Which of 10 crystals that contain copper has a band gap of 0.543 eV within 0.050 eV? Candidates are calculated one at a time with RPBE in SIESTA 5.4.2. The crystal structures were relaxed beforehand with a different method, r2SCAN.

Known mean atomic mass for all candidates:

| candidate | structure | mean atomic mass (u) |
|---|---|---|
| Cu3Sn2Bi3 | P4mm | 132 |
| Cu3Ag3Sn2 | P4mm | 94 |
| CuIrW2 | Pmm2 | 156 |
| Cu2HgSiTe4 | I-42m | 108 |
| CuSbTeSe | R3m | 98 |
| CuIrMo2 | Pmm2 | 112 |
| ZnCu2SiTe4 | I-42m | 91 |
| NaCuO | I4/mmm | 34 |
| CuPt | P3m1 | 129 |
| RbCuO | I4/mmm | 55 |

For crystals that contain copper, earlier results show that those with a higher mean atomic mass mostly have a smaller band gap. The next candidate is chosen on this basis. The first candidate is NaCuO, with a band gap of 1.356 eV. The last value is too high. Moving to a higher mean atomic mass, the next candidate is Cu3Ag3Sn2, with 94 u. It gives 0.000 eV. To raise the value, a crystal with a lower mean atomic mass is taken: RbCuO, at 55 u. Its result is 1.208 eV. To bring the value down, a crystal with a higher mean atomic mass is taken: ZnCu2SiTe4, at 91 u. Its result is 0.398 eV. After four runs, the search ends with no crystal found. On the evidence and the guiding rule, the required mean atomic mass lies between 55 u and 91 u, and no remaining candidate has a mean atomic mass in that range. The nearest value obtained was that of ZnCu2SiTe4, 0.398 eV.